## A crystal with a set band gap among crystals that contain silicon

One at a time, 10 crystals that contain silicon are calculated with PBE+D3(BJ) in SIESTA 5.4.2 until one reaches a band gap of 2.120 eV, within 0.100 eV.

Earlier calculations provide these formation energies for the candidates:

| candidate | structure | formation energy (eV/atom) |
|---|---|---|
| Mg2SiGeO6 | R3 | -2.459 |
| MgSiSb2 | Pna2_1 | 0.037 |
| Si2Se3S | Cm | -0.466 |
| Mg6SiGe2 | Immm | -0.241 |
| SiSeS | Ima2 | -0.558 |
| Si2SeS3 | Cm | -0.648 |
| ZnSiN2 | R-3m | -0.727 |
| Si3PbC4 | Pmm2 | 0.270 |
| Si2GeSn3N8 | Pm | -0.285 |
| MgZnSiGeO6 | R3 | -2.169 |

For crystals that contain silicon, earlier results show formation energy and band gap mostly moving in opposite directions. A higher formation energy therefore points to a smaller band gap.

The first run, on ZnSiN2, yields 2.434 eV. This is too high, so the next candidate has a higher formation energy: Si2Se3S, at -0.466 eV/atom. It gives 1.832 eV. Drawing a straight line through the two latest points gives a formation energy near -0.591 eV/atom, so SiSeS (-0.558 eV/atom) is next. It gives 2.067 eV. This is the crystal the search was looking for.